Which of 12 crystals that contain zinc has a shear modulus of 45.6 GPa, within 2.0 GPa? To answer this, we calculated the shear modulus of the candidates one at a time, with optB88-vdW in CP2K. As a starting point, the volume per atom of each candidate, obtained in earlier calculations, is given in the table below.

```
candidate,structure,volume per atom (Å³)
ZnS,zinc blende,20.30
HfZn,CsCl type,18.02
ZnGeSbP,I2_12_12_1,25.26
NbZn3,Cu3Au type,15.41
Zn3HgSeS3,P3m1,22.78
KZnBi,P4/nmm,31.76
ZnSiN2,P3m1,10.80
ZnS,rock salt,16.78
ZnGeP2,I-42d,20.82
TiZn3,Cu3Au type,15.21
ZrZn,CsCl type,18.73
YZn,CsCl type,22.74
```

Among crystals that contain zinc, a larger volume per atom has generally gone together with a lower shear modulus in earlier results, so the search was steered accordingly.

A first calculation, for ZnGeSbP, yielded a shear modulus of 31.1 GPa. That was lower than wanted, so the search continued with ZnGeP2, which has a smaller volume per atom at 20.82 Å³. Its result was 42.4 GPa. From a linear estimate based on the last two results we expected the target near a volume per atom of 19.56 Å³, so we took ZnS (zinc blende), the closest remaining candidate at 20.30 Å³, and obtained 30.7 GPa. Contrary to the trend we had relied on, ZnS (zinc blende) moved the result away from the target, which tells us that more than the volume per atom is at work. We went on with the search. Since the value lay below the target, the next candidate was ZnS (rock salt), which has a smaller volume per atom of 16.78 Å³, and its calculation returned 47.0 GPa. The search therefore stopped with this crystal as the one being looked for.